Among 12 crystals of space group I-42d, we look for one with an effective hole mass within 0.030 mₑ of 0.639 mₑ. Calculations with PBEsol in GPAW 26.7.0 are run for one candidate at a time.

The band gap of the candidates, from earlier calculations, is as follows.

| candidate | band gap (eV) |
|---|---|
| NaInSe2 | 1.40 |
| KInSe2 | 1.33 |
| NaGaS2 | 2.54 |
| Ga2GeTe | 0.30 |
| AlAgS2 | 1.79 |
| MgPbP2 | 0.44 |
| NaGaSe2 | 1.74 |
| LiInSe2 | 1.60 |
| NaGaTe2 | 1.45 |
| ZnSnP2 | 0.81 |
| RbInS2 | 1.85 |
| SiGe2Sn | 0.36 |

Earlier results for crystals of space group I-42d show that those with a larger band gap mostly have a larger effective hole mass. This guides the choice.

The first candidate is NaGaTe2, with an effective hole mass of 0.361 mₑ. Since the value is too low, we choose NaGaS2, whose band gap is larger, at 2.54 eV. Its result is 0.622 mₑ. This meets the target: NaGaS2 gives 0.622 mₑ, close enough to 0.639 mₑ.